The task in this entry is to find the biaxial strain in the (001) plane at which the density of AlAs (rock salt) comes to 4.494 g/cm³, with a tolerance of 0.020 g/cm³. I use LAK in VASP 6.6.1. For this question I am restricted to runs at -3, -1.5, 0, +1.5 and +3 %.

At 0 % the result is 4.592 g/cm³. Because stretching a crystal usually lowers its density, a value that is too high tells me which side to search. I choose +1.5 % and obtain 4.486 g/cm³. With this value inside the tolerance, the search is complete after two runs. Interpolation between the runs puts exactly 4.494 g/cm³ at about +1.39 %.